## Matching a refractive index at 193 nm within crystals that contain phosphorus

This search goes through 9 crystals that contain phosphorus until one reaches a refractive index at 193 nm of 2.71 within 0.05. Calculations use r2SCAN in VASP 6.6.1, one candidate at a time.

For each candidate, the minimum direct gap is already known from previous calculations:

```
candidate           minimum direct gap (eV)
MgGeP2 (I-42d)                         1.74
ZnSnP2 (I-42d)                         1.27
Mg2PN3 (Cmc2_1)                        5.06
BaSrP2O6 (Cm)                          1.09
CdSiP2 (P-4m2)                         0.83
CdGeP2 (I-42d)                         1.24
Si2PN3 (P2_1)                          2.75
Al3B3SbP2N3 (P31m)                     0.88
CdSnP2 (P-4m2)                         0.31
```

In earlier results for crystals that contain phosphorus, the refractive index at 193 nm is mostly higher where the minimum direct gap is larger. The search relies on this within these crystals.

First, ZnSnP2 is calculated, giving a refractive index at 193 nm of 1.44. That is too low, so a crystal with a larger minimum direct gap comes next: Mg2PN3, with a minimum direct gap of 5.06 eV. It gives 2.70. The search therefore ends here, with this crystal as the one sought.